### Picking a crystal by its longitudinal speed of sound among crystals of three elements

The task: find, among 11 crystals of three elements, a crystal whose longitudinal speed of sound is 4.35 km/s within 0.20 km/s. We run PET-OMAD-S in UPET 0.3.1, one candidate at a time. Earlier calculations give the mean nearest-neighbour distance of each candidate. The table below lists them.

| candidate | mean nearest-neighbour distance (Å) |
|---|---|
| Lu2Mg3Sc (P-3m1) | 3.1326 |
| BaCd2P2 (P-3m1) | 2.7555 |
| ZrHf4N5 (I4/m) | 2.2325 |
| Al2TeS2 (I4_1md) | 2.3364 |
| ZnHgSe2 (P-4m2) | 2.5027 |
| HgAs2O6 (P-31m) | 1.9239 |
| SnSiO4 (I4_1/a) | 1.7348 |
| Sc3GaO (Pm-3m) | 2.3275 |
| ZrVN2 (R-3m) | 2.1340 |
| Ta6AlSb (Pm-3) | 2.6574 |
| InBN2 (I-42d) | 1.7480 |

For crystals of three elements, earlier results point to a pattern: when the mean nearest-neighbour distance is larger, the longitudinal speed of sound is mostly lower. We choose candidates with that in mind.

The first calculation, for HgAs2O6, gives a longitudinal speed of sound of 5.18 km/s. Since that is too high, we choose ZrVN2, with a larger mean nearest-neighbour distance of 2.1340 Å, and obtain 7.97 km/s. That run for ZrVN2 moved away from the target. Mean nearest-neighbour distance does not settle it by itself, and we carry on. Since that is too high, we choose Lu2Mg3Sc, with a larger mean nearest-neighbour distance of 3.1326 Å, and obtain 3.79 km/s. That is too low, so the next pick has a smaller mean nearest-neighbour distance: Ta6AlSb, at 2.6574 Å. It gives 4.43 km/s. That is close enough to 4.35 km/s. This crystal is the answer, and the search took four runs.